## Density of ZrCo6Si2Ge4 (P-6m2) as a function of biaxial strain in the (0001) plane

The aim is to find the biaxial strain in the (0001) plane at which ZrCo6Si2Ge4 (P-6m2) has a density of 7.987 g/cm³ to within 0.020 g/cm³. Each run is a PBEsol calculation in VASP. No settings other than 0, +1, +2 and +3 % can be run.

At 0 %, the first calculation yields 8.153 g/cm³.

The value so far is too high. Since stretching a crystal usually lowers its density, the next run uses +2 %, which gives 7.917 g/cm³.

A straight line through the last two runs reaches the target at about +1.4 %. The nearest available setting is +1 %, which gives 8.033 g/cm³.

No setting meets the target. Adjacent settings +1 % and +2 % give results on either side of 7.987 g/cm³, neither within the tolerance. With 8.033 g/cm³, +1 % is the closer of the two. A linear estimate between them places the target at about +1.4 %.